A target minimum direct gap among crystals of space group P3m1 that contain tellurium

Out of 10 crystals of space group P3m1 that contain tellurium, one with a minimum direct gap of 0.33 eV is sought, within 0.04 eV. Each candidate is calculated in turn with r2SCAN in GPAW. Previous calculations provide the formation energy for all candidates:

\begin{tabular}{lr}
\hline
candidate & formation energy (eV/atom) \\
\hline
HgZnTe2 & -0.3707 \\
Mg3Cd3Te5Se & -0.8425 \\
Cd6TeSeS4 & -0.7401 \\
Zn2CdHg3Te6 & -0.3685 \\
Zn5HgTe3S3 & -0.5969 \\
Zn3Cd3Te5S & -0.5798 \\
Mg3Hg3Te5Se & -0.6689 \\
Zn3Hg3Te5Se & -0.3769 \\
Cd4TeSe3 & -0.6937 \\
Mg3Zn3Te5Se & -0.8167 \\
\hline
\end{tabular}

Previous results for crystals of space group P3m1 that contain tellurium suggest a link: a higher formation energy mostly comes with a smaller minimum direct gap. The choice of candidates follows this. For a start, HgZnTe2 is taken. Its minimum direct gap is 0.48 eV. The result is above the target. A crystal with a higher formation energy is next, Zn2CdHg3Te6 at -0.3685 eV/atom, and it gives 0.33 eV. This crystal is the one that was looked for, and the search ends after two runs.